### Crystals that contain nickel with a prescribed density

Which of 11 crystals that contain nickel has a density of 9.3 g/cm³, within 0.4 g/cm³? Candidates are calculated one after another with PBEsol in Quantum ESPRESSO 7.5.

Known values of mean atomic mass for all candidates are listed below.

| candidate | structure | mean atomic mass (u) |
|---|---|---|
| LaNi2Si2 | I4/mmm | 62.5 |
| NiO | rock salt | 37.3 |
| Co3Ni3Pd | R3 | 65.6 |
| NiSe | rock salt | 68.8 |
| CoNiPt2 | Cmmm | 126.9 |
| NiCuPt | half-Heusler | 105.8 |
| Co3Ni2Pd | P3m1 | 66.8 |
| NiPt2 | CdI2 type | 149.6 |
| NiSe2 | Pa-3 | 72.2 |
| Al5Ni4Cu | P-6m2 | 43.3 |
| Ti4FeNiIr2 | R-3m | 86.3 |

Earlier results for crystals that contain nickel show that those with a higher mean atomic mass mostly have a higher density. This guides the choice among the candidates. A first calculation, for CoNiPt2, yields 16.4 g/cm³. Too high a value calls for a lower mean atomic mass. The candidate Co3Ni3Pd, with 65.6 u, is calculated next and gives 9.8 g/cm³. The last two points, taken on a straight line, suggest a mean atomic mass of about 61.0 u. The best remaining match is LaNi2Si2, with 62.5 u, and its result is 6.5 g/cm³. After three runs, the search ends without a match. The guiding rule and the values obtained place the mean atomic mass of the wanted crystal between 62.5 u and 65.6 u, yet no candidate left untried has a value in this interval. Closest was Co3Ni3Pd, with 9.8 g/cm³.